## Biaxial strain in the (110) plane as a route to a target mean nearest-neighbour distance in Sr2TiSnO6 (Fm-3m)

Which biaxial strain in the (110) plane gives Sr2TiSnO6 (Fm-3m) a mean nearest-neighbour distance of 2.118 Å, within 0.001 Å, is determined here by calculations with PET-MAD-S 1.6+D3(BJ) in UPET. Runs could be performed at -0.5, 0, +0.5 and +1 % and at no other settings.

The search begins at 0 %, which gives 2.125 Å.

The value so far was too high. Since stretching a crystal usually moves its atoms apart, the next run moved to -0.5 %, which gave 2.117 Å.

That result is within the tolerance, and no further runs were needed.

An interpolation between the runs puts exactly 2.118 Å at about -0.438 %.